At which biaxial strain in the (0001) plane does the density of InSb (wurtzite) reach 5.723 g/cm³, within 0.020 g/cm³? Calculations with AM05 in SIESTA 5.4.2 answer this. Calculations can only be carried out at the following settings: -2, -1, 0, +1 and +2 %.

The search begins with a run at +1 %, which gives 5.465 g/cm³. The value so far is too low. Since stretching a crystal usually lowers its density, the next setting to try is 0 %, which gives 5.545 g/cm³.

A straight line through the last two runs reaches the target at about −2.2 %. The nearest available setting is −2 %, which gives 5.712 g/cm³. This is within the tolerance of the target, so the search ends here.